A volume per atom of 17.8 Å³, within 0.2 Å³, is targeted for SiO2 (P6_3/mmc) by varying the share of Si replaced by Ge. All runs were made in the unnamed code with r2SCAN+D3(BJ). The available settings are limited to 0, 25, 50, 75 and 100 %.

The initial run was done at 75 % and yields 19.6 Å³.

The value is above the target. Since a single run does not show which way to go, a second one was made at 25 %, giving 17.7 Å³.

This meets the target: at 25 %, 17.7 Å³ is obtained, after two runs in total.